Our question: among 10 crystals of three elements, which one has a density of states near the Fermi level of 0.63 states/eV per atom, to within 0.02 states/eV per atom? Each candidate is calculated separately with PBEsol in Quantum ESPRESSO 7.5. The structures used here were relaxed beforehand with rev-vdW-DF2, another method. The table below gives the mean atomic mass of each candidate, which we know beforehand.

```
candidate        mean atomic mass (u)
CoSO (P3m1)                     35.66
CuSnO2 (P4/nmm)                 53.56
ReMoS4 (Cm)                     68.40
MgCdTe2 (P-6m2)                 97.98
ReMoTe4 (Cm)                   132.09
AlBP2 (C2/m)                    24.93
WAsBr (P-6m2)                  112.89
B3SbN4 (Pmm2)                   26.28
ReWS4 (P-6m2)                   83.05
BSbN2 (Pmmn)                    40.15
```

When we look at earlier results for crystals of three elements, a higher mean atomic mass tends to go with a higher density of states near the Fermi level. That gives us a sensible way to choose. Our first calculation is for ReMoS4, with a result of 0.45 states/eV per atom. The result is below the target. Following the rule of thumb, we move to a higher mean atomic mass and choose MgCdTe2 (97.98 u), which gives 0.63 states/eV per atom. We are now close enough to the target of 0.63 states/eV per atom, and this crystal is the one we wanted.